Among 13 crystals that contain silicon, the aim is to find one with an elastic constant C12 of 153.5 GPa, within 6.0 GPa, calculating one candidate at a time with MACE-MPA-0 in MACE 0.3.16.

From earlier calculations, the formation energy is available for every candidate. These values appear in the table that follows.

| candidate | structure | formation energy (eV/atom) |
|---|---|---|
| HfMnSi | P6_3/mmc | -0.480 |
| Zr2HfSiO8 | I-4 | -3.395 |
| ZrSiO4 | P-42_1m | -2.979 |
| VSi2 | I4/mmm | -0.428 |
| TaPdSi | P-62m | -0.568 |
| Pt6SiGe2 | P-6 | -0.435 |
| PtRhSi | half-Heusler | -0.811 |
| Si3GeC2 | I-4m2 | 0.043 |
| HfSi4C5 | I-4 | -0.086 |
| Hf2Co4SiGe | P4/mmm | -0.375 |
| Zr2HfSiO8 | I-42m | -3.393 |
| SiGe2Pb | R3m | 0.214 |
| GaFe2Si | P-6m2 | -0.244 |

For crystals that contain silicon, earlier results indicate that a higher formation energy usually comes with a lower elastic constant C12. The search uses this as a guide.

With Zr2HfSiO8 (I-42m) as the first candidate, the result is 212.4 GPa.

To bring the value down, the next candidate is ZrSiO4, whose formation energy is higher at -2.979 eV/atom. The result is 149.2 GPa.

The tolerance is satisfied, which identifies this crystal as the one the search was looking for.